Among 8 crystals of space group P-6m2, a crystal with an effective electron mass of 0.098 mₑ, to within 0.020 mₑ, was sought. Candidates were calculated one after another with r2SCAN+D4, using the unnamed plane-wave code.

The following table records the band gap of the candidates, taken from calculations made earlier.

| candidate | band gap (eV) |
|---|---|
| GaInCu2O4 | 0.80 |
| Al2TeSe | 1.28 |
| B2PN | 0.56 |
| GaBAsN | 0.30 |
| Ga2TeSe | 0.67 |
| GaInSeS | 1.16 |
| In2SeS | 0.99 |
| Al2SeS | 1.61 |

In earlier results for crystals of space group P-6m2, crystals whose band gap was larger mostly also had a larger effective electron mass. Candidates were chosen with this in mind.

The search began with GaInCu2O4, which gave an effective electron mass of 0.534 mₑ. The value lay above the target, so the search moved to a smaller band gap. For GaBAsN, with 0.30 eV, the calculation gave 0.112 mₑ. This crystal satisfied the requirement of 0.098 mₑ, and the search closed after two runs.